Question: at which strain along [001] under uniaxial stress does the mean nearest-neighbour distance of Ga5InAs3P3 (Pm) reach 2.4061 Å, within 0.0007 Å? Answered by calculations with MACE-MPA-0+D3(BJ) in MACE. Settings that can be run are limited to 0, +1, +2 and +3 %.

The first calculation, at 0 %, yields 2.4013 Å. With the value too low, +1 % is taken next, since stretching a crystal usually moves its atoms apart. Obtained: 2.4061 Å. That meets the target 2.4061 Å within tolerance. Search stopped after two runs.